The workflow varies the biaxial strain in its plane for ScAlCl6 (single layer). It stops when the calculated band gap is within 0.005 eV of 3.674 eV. All runs use LDA in GPAW. r2SCAN was used for an earlier relaxation of the crystal structures. Only the settings 0, +0.75, +1.5 and +3 % are available for runs.

The search starts at +0.75 %. The result is 3.657 eV. The target is higher than this result. A second point is needed to find the direction. At +1.5 %, the value is 3.632 eV. A linear estimate from the last two runs puts the target near +0.24 %. The closest setting that can be used is 0 %. It gives 3.675 eV. The target of 3.674 eV is reached within the tolerance. The search stops after three runs.

The table that follows gives all runs in the sequence in which they were carried out.

```
strain (%)	band gap (eV)
0.75	3.657
1.5	3.632
0	3.675
```